Finding the number of layers that gives GaSe (P6_3mc) a target band gap

Which number of layers gives GaSe (P6_3mc) a band gap of 1.5 eV, to within 0.1 eV? Runs with PBE+D3(BJ) in VASP 6.6.1 settle the question. Only the settings 1, 2, 3 and 4 layers are available for runs.

Run one uses 1 layer and returns 2.0 eV.

The first value is too high, and the setting behind it already lies at the edge of the range. The remaining candidates all lie on one side, and 2 layers comes next. It yields 1.5 eV. With this result the search is complete.